The aim is to find the biaxial strain in the (001) plane at which the volume per atom of Cs2LiAsI6 (P4/mmm) reaches 39.4 Å³, to within 0.1 Å³. This is answered with PBEsol calculations in GPAW. Runs may be carried out at 0, +1, +2 and +3 %, and at no other settings.

A first calculation at 0 % returns 38.9 Å³.

It is known that stretching a crystal usually gives it more volume. With the present value too low, the search therefore moves to +1 %, which returns 39.4 Å³. The result is within tolerance, which concludes the search.